# Screening films with (001) faces by surface energy

I searched 11 films with (001) faces for a surface energy of 0.830 J/m², with a tolerance of 0.070 J/m², calculating one candidate at a time with rigid-ion Morse in LAMMPS. The table below lists the mean nearest-neighbour distance of every candidate, as known from earlier calculations.

```
candidate,crystal structure,film,mean nearest-neighbour distance (Å)
SnO2(001),Pa-3,5.1 Å,1.9663
TiGeO4(001),P2_1/c,7.4 Å,1.8450
Mg3Zn2O5(001),Immm,15.1 Å,2.0649
GeSnO4(001),P-42_1m,12.2 Å,1.8882
SiO2(001),rutile,6.7 Å,1.6305
GdScO3(001),Pnma,10.9 Å,2.1336
LiScO2(001),P4_12_12,9.9 Å,1.9819
SrO(001),rock salt,15.4 Å,2.5726
Mg4ZnO5(001),Immm,22.4 Å,2.0871
ZrO2(001),I4_1/amd,8.0 Å,2.0880
MgZr2O5(001),Cmcm,10.4 Å,2.0135
```

For films with (001) faces, earlier results show that those with a larger mean nearest-neighbour distance mostly have a lower surface energy, so I used that to guide the choice. First I calculated SnO2(001) and got 2.149 J/m². Since the value is too high, the next choice is SrO(001), whose mean nearest-neighbour distance is larger at 2.5726 Å. The result is 0.590 J/m². That is too low. The next candidate has a smaller mean nearest-neighbour distance. It is GdScO3(001), at 2.1336 Å, and it gives 1.449 J/m². I'm wrapping this up after three runs without finding a suitable crystal. The results and the search rule both put the mean nearest-neighbour distance I need between 2.1336 Å and 2.5726 Å, with 0.830 J/m² as the goal. Of the remaining candidates, none lies in that interval. The best I have is SrO(001), which came out at 0.590 J/m².